At what biaxial strain in its plane does GaTe (single layer) have a minimum direct gap of 1.55 eV, within 0.02 eV? PBE runs in ABINIT are used to find out. The available settings are -0.75, 0, +0.75 and +1.5 %, and nothing in between can be run.

Starting at 0 % yields 1.69 eV. The value exceeds the target. To find the direction, a second run is made at +1.5 %. Result: 1.40 eV. A straight line through the last two runs reaches the target near +0.72 %. The nearest available setting is +0.75 %, which gives 1.54 eV. That meets the target: +0.75 %, with 1.54 eV, after three runs.